We look for the biaxial strain in the (10-10) plane at which Zr6MnTe2 (P-62m) has a maximum atomic spin moment of 1.398 μB (to within 0.040 μB), using PBE in the unnamed plane-wave code. Runs can be performed at -3, -1.5, 0, +1.5 and +3 %, but not at any intermediate setting.

Our first run is at -1.5 % and gives 1.227 μB. The result falls short of the target, and with one point the direction is unclear. At 0 % we obtain 1.417 μB. That result meets the target of 1.398 μB within the tolerance, and we stop after two runs. Between the calculated points, a value of exactly 1.398 μB corresponds to about -0.15 %.